For Fe5Co2NiPt2 (P4/mmm), the uniaxial stress depends on the strain along [110] under uniaxial stress. This search finds the strain along [110] under uniaxial stress that gives a uniaxial stress of 2.766 GPa, within 0.400 GPa. The calculations are done with PBEsol in VASP. Calculations are restricted to the settings -2, -1, +1 and +2 %.

The first run is at −1 %. It gives −1.870 GPa. The current value is too low. It is known that more stretching needs more tensile stress. The search therefore moves to +2 %, which gives 4.027 GPa. The linear estimate through the two latest points is +1.4 %. Rounded to an available setting, this is +1 %. The calculation there gives 1.966 GPa. Between +1 % and +2 % there is no further setting to try. The target of 2.766 GPa falls between their two results, but both miss the tolerance. The best available setting is +1 %, which gives 1.966 GPa. A linear estimate puts the target at roughly +1.4 %.